**Screening crystals that contain cadmium for a target minimum direct gap**

Which of 10 crystals that contain cadmium has a minimum direct gap of 2.28 eV, to within 0.09 eV? I answer it with HSE06 in the unnamed code, one candidate after another.

I start from the known mean atomic mass of the candidates, listed here.

| candidate | structure | mean atomic mass (u) |
|---|---|---|
| CdHgS2 | Pna2_1 | 94.3 |
| Mg2CdSeS2 | Cmc2_1 | 50.7 |
| Mg2CdSe3 | Cc | 66.3 |
| Zn4CdTeSe4 | R3m | 81.7 |
| CdSn4Se5 | I4/m | 98.2 |
| CdPb2SeS2 | P-3m1 | 111.7 |
| Mg3CdTe4 | P-43m | 87.0 |
| TaCd2N3 | C2/m | 74.6 |
| CdO | rock salt | 64.2 |
| MgCdS2 | P-3m1 | 50.2 |

The choice follows a trend from earlier results for crystals that contain cadmium: a higher mean atomic mass mostly comes with a smaller minimum direct gap.

I start with MgCdS2, which gives 2.50 eV.

Since the result lies above the target, I pick Mg2CdSeS2, whose mean atomic mass is higher at 50.7 u. It gives 3.38 eV.

The value for Mg2CdSeS2 moves away from the target, which shows that the mean atomic mass is not the whole story. Since the result lies above the target, I pick TaCd2N3, whose mean atomic mass is higher at 74.6 u. It gives 2.23 eV.

This lies within the tolerance, so the search ends with this crystal after three runs.